Here is the question. Which of these 10 films with (0001) faces has a surface energy of 0.75 J/m², within 0.07 J/m²? We calculate the surface energy one candidate at a time, with r2SCAN in GPAW 26.7.0.

First, the known values. Earlier calculations give each candidate's mean nearest-neighbour distance, as listed here.

| candidate | crystal structure | film | mean nearest-neighbour distance (Å) |
|---|---|---|---|
| HfC(0001) | P6_3/mmc | 11.6 Å | 2.2196 |
| AgAu2(0001) | CdI2 type | 21.1 Å | 2.9043 |
| Al(0001) | P6_3/mmc | 4.6 Å | 2.8220 |
| Bi(0001) | R-3m | 15.5 Å | 3.0743 |
| Hf(0001) | hcp | 7.5 Å | 3.0521 |
| Na3Sb(0001) | P6_3/mmc | 9.5 Å | 3.0848 |
| GaAs(0001) | R-3m | 20.0 Å | 2.4701 |
| CrSi2(0001) | P6_422 | 10.5 Å | 2.3984 |
| Cu(0001) | hcp | 22.7 Å | 2.5358 |
| Li(0001) | hcp | 10.0 Å | 3.0263 |

Among films with (0001) faces, earlier results link the two properties. A larger mean nearest-neighbour distance mostly comes with a lower surface energy. That guides the next choice. The first candidate is Al(0001). Its surface energy comes out at 0.86 J/m². The result is too high, so the next mean nearest-neighbour distance should be larger. AgAu2(0001) has 2.9043 Å. It gives 0.75 J/m². This meets 0.75 J/m² within the tolerance. So the search has found its crystal.